Target bulk modulus: a search among crystals of space group P4/mmm that contain copper

Among 11 crystals of space group P4/mmm that contain copper, we look for one whose bulk modulus lies within 2.0 GPa of 161.1 GPa. The calculations use LAMMPS at the EAM level, one candidate at a time. Values of volume per atom from earlier calculations are available for all candidates:

```
candidate  volume per atom (Å³)
Ti2CoCu                   14.45
FeCo2Cu                   11.45
Cu5Ag                     13.03
CoCu6Ag                   12.62
Fe2NiCu                   11.65
CoCu9Pt2                  11.70
Co2NiCu3                  11.40
Co5NiCu2                  11.27
Co3NiCu4                  11.40
Al6CuAg                   16.13
Al6CuPt                   15.23
```

Earlier results for crystals of space group P4/mmm that contain copper show that those with a larger volume per atom mostly have a lower bulk modulus, and this guides the choice of the next candidate.

The first candidate is Co3NiCu4, with a calculated bulk modulus of 146.7 GPa. Since the value is too low, Co5NiCu2 is tried next because of its smaller volume per atom of 11.27 Å³. Its result is 160.8 GPa. With this result inside the tolerance, the crystal sought has been found.